A formation energy of −2.3961 eV/atom, to within 0.1000 eV/atom, is wanted from among 16 crystals of space group P4mm. The formation energy is worked out in VASP with r2SCAN, one crystal at a time. The table lists the mean nearest-neighbour distance for each candidate, taken from earlier calculations.

| candidate | mean nearest-neighbour distance (Å) |
|---|---|
| Ca2LaSiP | 2.797 |
| Mn3Pb | 2.921 |
| HfPbO3 | 2.138 |
| ZrHfSn2O6 | 2.090 |
| AlGaCu2Rh2Ru2 | 2.551 |
| ZrHfGe2O6 | 2.044 |
| FeNi4Pd2Pt | 2.521 |
| TiTaCo3Ru3 | 2.574 |
| Al5Ni3CuRu | 2.509 |
| ZrHfPb2O6 | 2.133 |
| TiTaZnPt | 2.752 |
| Be3Pb3Se4S2 | 2.318 |
| TiAlNiRu | 2.567 |
| TiTaCoRu | 2.645 |
| TiAlIrRu | 2.613 |
| LiTiO3 | 1.920 |

In earlier results for crystals of space group P4mm, the formation energy was mostly higher where the mean nearest-neighbour distance was larger. This rule, limited to crystals of space group P4mm, informs the selection.

Starting with AlGaCu2Rh2Ru2, the result is −0.2168 eV/atom.

Since the value is too high, LiTiO3 is chosen for its smaller mean nearest-neighbour distance of 1.920 Å. Its result is −2.4409 eV/atom.

This is the crystal in question, and the search ends.